Steering the in-plane stress of BaSrHf2O6 (P4/mmm) with the biaxial strain in the (001) plane

At what biaxial strain in the (001) plane does the in-plane stress of BaSrHf2O6 (P4/mmm) reach -15.004 GPa, within 1.000 GPa? Calculations with r2SCAN+rVV10 in VASP 6.6.1 answer the question. The calculations could be run only at -3, -1.5, +1.5 and +3 %.

The search begins at -1.5 %, which gives -6.838 GPa. The value stands too high at this point. Because more stretching needs more tensile stress, the right move is clear. The search goes to -3 %. There it finds -14.892 GPa. That is within the tolerance, so the search ends here.